This section seeks, among 8 films that contain fluorine, a crystal whose ionisation energy equals 4.513 eV to within 0.200 eV, with each candidate calculated in turn using HSE06 as implemented in the unnamed plane-wave code.

The band gap of each candidate, known from earlier calculations, is listed in the following table.

```
candidate      crystal structure    film  band gap (eV)
BaAgSeF(100)              P4/nmm   6.5 Å          1.809
BaMgF4(010)               Cmc2_1  21.9 Å          8.567
Ca2SF2(11-20)              P-3m1   9.7 Å          3.929
BaNiF6(11-20)               R-3m  11.0 Å          3.866
CaF2(311)               fluorite  16.3 Å          7.608
Sr2NF(001)                 Fd-3m  13.2 Å          1.698
SrGeF6(110)                Fm-3m  14.9 Å          6.987
La2SeNF(010)                C2/m   8.1 Å          2.631
```

Among films that contain fluorine, a larger band gap has mostly gone together with a higher ionisation energy in earlier results, which provides a guide for the search.

For the first candidate, Sr2NF(001), the result is 2.937 eV. The result lies below the target, so the next candidate should have a larger band gap. This is La2SeNF(010), whose band gap is 2.631 eV, and it yields 4.450 eV. This crystal is therefore the one that was sought, and the search ends here.